A crystal with a set lattice parameter a, sought among crystals with the Heusler structure

We look among 13 crystals with the Heusler structure for one with a lattice parameter a of 5.650 Å, within 0.030 Å. The candidates are calculated one after the other with PBEsol, using GPAW 26.7.0. As a guide, the table below shows the mean atomic mass of each candidate, known beforehand.

| candidate | mean atomic mass (u) |
|---|---|
| AgPd2Ru | 105 |
| AlCu2Au | 88 |
| Ta2GaMo | 132 |
| VAlCo2 | 49 |
| MnAg2Si | 75 |
| LiGaPd2 | 72 |
| VAlFe2 | 47 |
| V2AlRe | 79 |
| LiPd2Sb | 85 |
| CrAlCo2 | 49 |
| LiAg2P | 63 |
| ZrRh2Sn | 104 |
| ScInAg2 | 94 |

The choice is guided by earlier results for crystals with the Heusler structure, in which those with a higher mean atomic mass mostly have a larger lattice parameter a as well.

First, VAlCo2 is calculated, giving 5.699 Å.

That is too high, so the next candidate is a crystal with a lower mean atomic mass: VAlFe2, whose mean atomic mass is 47 u. It gives 5.659 Å.

VAlFe2 meets the target with 5.659 Å, after two runs.